Finding the pressure that gives RbPbBr3 (cubic perovskite) a chosen minimum direct gap

The minimum direct gap of RbPbBr3 (cubic perovskite) is to be brought to 1.28 eV, within 0.05 eV, by choosing the pressure. PBE calculations in CP2K are used. The possible settings are 0, 2, 4 and 6 GPa. Values between them were not calculated.

The first run is made at 0 GPa. The result is 1.63 eV. A result that is too high at an extreme setting leaves settings on one side only. The search therefore continued with 2 GPa. This run gave 1.27 eV. The value is within the tolerance of the target, so the search stopped. An interpolation between the runs places exactly 1.28 eV at about 1.94 GPa.